The aim is to find the biaxial strain in the (001) plane at which the minimum direct gap of Ga2AsP (Cm) equals 1.1 eV to within 0.1 eV. Calculations were performed with HSE06@PBE in GPAW. Prior to these calculations, the crystal structures were relaxed with PBE. Calculations are available only at 0, +1.5, +3 and +4.5 %.

The initial calculation at 0 % yields 1.6 eV. A value that is too high at the very end of the range leaves only the settings on one side to be tried, and the search accordingly moved to +1.5 %, where the result was 1.4 eV. The value approached the target but did not reach it. The next run, at +3 %, yields 1.1 eV. The result agrees with the target of 1.1 eV within the tolerance, so no further runs were made.

The complete set of runs, in the order performed, is given in the following table.

| strain (%) | minimum direct gap (eV) |
|---|---|
| 0 | 1.6 |
| 1.5 | 1.4 |
| 3 | 1.1 |